### The biaxial strain in the (001) plane that brings Ti2Cd (I4/mmm) to the wanted density

I search for the biaxial strain in the (001) plane that gives Ti2Cd (I4/mmm) a density of 6.330 g/cm³, within 0.006 g/cm³. The runs use MACE-MPA-0 in MACE. I can run the calculations at -0.8, 0, +0.8 and +1.6 % and at no other settings.

The first result, at 0 %, is 6.290 g/cm³. So far the value comes out too low. I choose -0.8 % next because stretching a crystal usually lowers its density, and it gives 6.334 g/cm³.

This lies within the tolerance, so I stop the search. Interpolating between the runs, exactly 6.330 g/cm³ would come at about -0.727 %.